**Search over strain along [11-20] under uniaxial stress for a target band gap of ZrSeS (P3m1)**

This search looked for the strain along [11-20] under uniaxial stress that brought the band gap of ZrSeS (P3m1) to 1.033 eV, within 0.002 eV, using G0W0@PBE calculations in ABINIT 10.8.3. The structures used here had first been relaxed with PBE+D3(BJ). The settings open to the runs were limited to -1.2, 0, +1.2 and +2.4 %.

The first calculation was done at 0 % and gave 1.006 eV.

Since the result was too low and a single run did not show the direction, -1.2 % was tried next. The value there was 0.834 eV.

Reversing direction, the next run was made at +2.4 %, giving 1.037 eV.

The target was enclosed by the results at 0 % and +2.4 %, and +1.2 %, lying between them, came next. The value there was 1.027 eV.

The search ended without a match. Settings +1.2 % and +2.4 % are neighbours, and their results bracketed 1.033 eV, yet both fell outside the tolerance. +2.4 % came closest at 1.037 eV, and linear interpolation placed the target near +1.9 %.